### Finding the share of P replaced by As at which GaP (zinc blende) reaches a target volume per atom

Using LDA in CP2K 2026.2, we searched for the share of P replaced by As at which the volume per atom of GaP (zinc blende) equalled 20.325 Å³ within 0.100 Å³. Calculations were limited to the settings 0, 25, 50, 75 and 100 %.

At 75 %, the first calculation gave 21.552 Å³.

As the first value was too high and its trend unknown, a second run was made at 100 %, which gave 22.206 Å³.

Treating the last two results as lying on a straight line gave an estimate of about 28 %, so the next run was made at 25 %, yielding 20.307 Å³.

The value was within the tolerance of the target, which ended the search.